Setting the Young's modulus of TaNbN2 (P-6) by variation of share of Nb replaced by V

For TaNbN2 (P-6), the share of Nb replaced by V is sought at which the Young's modulus equals 391.2 GPa to within 0.2 GPa. The Young's modulus is calculated with PET-OMat-S using UPET 0.3.1. No settings other than 0, 33.3, 66.7 and 100 % could be computed in this series.

The first run, at 0 %, gave 425.1 GPa.

Because the first run was made at the extreme setting and its result was too high, the search can proceed in one direction only. The run at 33.3 % followed and gave 391.1 GPa. The result agrees with the target of 391.2 GPa within the tolerance, so no further runs are needed. The search took two runs.